The aim is to find the biaxial strain in the (001) plane at which TiTaAl6 (Cmmm) has an in-plane stress of -4.657 GPa, to within 0.900 GPa. The runs use PET-MAD-S 1.6 in UPET. Only the settings -3, -1.5, +1.5 and +3 % are available, so the search is limited to these values.

We start at -3 % and get -10.202 GPa. Because more stretching needs more tensile stress and the current value is too low, the next setting to try is +1.5 %. This yields 4.095 GPa. Following a straight line through the two latest results, the target should lie near -1.3 %. The run at -1.5 %, the nearest setting, gives -4.607 GPa. That result is close enough to the target of -4.657 GPa, and we stop after three runs.